# Choice of share of Ru replaced by Os for a required bulk modulus in RuP2 (Pnnm)

This memo tracks a search on RuP2 (Pnnm). The share of Ru replaced by Os is varied until the bulk modulus is 213.32 GPa within 1.00 GPa. All runs use PBEsol in the unnamed plane-wave code. We can run at 0, 25, 50, 75 and 100 % and at no other setting.

The first run is at 100 %. It gives 227.77 GPa. The first run used a setting at the end of the range. Its result was too high. Only settings on one side remain. The next run uses 50 %. It gives 217.49 GPa.

A linear estimate puts the target near 30 %. The run at 25 %, the nearest available, gives 212.63 GPa. This is within the tolerance. The search ends after three runs.